**Search over biaxial strain in the (11-20) plane for a target minimum direct gap of HfZnO3 (R3c)**

Using SIESTA 5.4.2 with PBEsol, we change the biaxial strain in the (11-20) plane for HfZnO3 (R3c) until its minimum direct gap lies within 0.010 eV of 3.531 eV. Before the property calculations, each structure was relaxed with PBE. The available settings are -2, -1, 0, +1 and +2 %, and no others.

At 0 %, the first result is 3.456 eV.

The result is below the target, and the direction to move is not yet known. A run at -2 % gives 3.537 eV. The result is close enough to 3.531 eV, and the search ends here.